Finding the pressure that gives Al2Ga2Se3S (P3m1) a chosen density

For Al2Ga2Se3S (P3m1), the question is which pressure brings the density to 4.36 g/cm³ within 0.02 g/cm³. Calculations with rev-vdW-DF2 in Quantum ESPRESSO 7.5 were used to find out. Only a fixed set of settings was available for the calculations, namely 0, 1, 2, 3 and 4 GPa, so the answer has to be one of these.

At 0 GPa, the first calculation gives 3.96 g/cm³.

It is known that pressure raises the density. As the result up to this point was too low, this pointed towards 1 GPa, which gave 4.09 g/cm³.

The last two runs, joined by a straight line, point to about 3.1 GPa. At 3 GPa, the closest setting to that, the value is 4.29 g/cm³.

A straight line through the last two runs reaches the target at about 3.7 GPa. The nearest available setting is 4 GPa, which gives 4.37 g/cm³.

This is within the tolerance, so the search ended here.

The table below lists all of the runs described above, in the order in which they were carried out.

```
pressure (GPa)  density (g/cm³)
0                          3.96
1                          4.09
3                          4.29
4                          4.37
```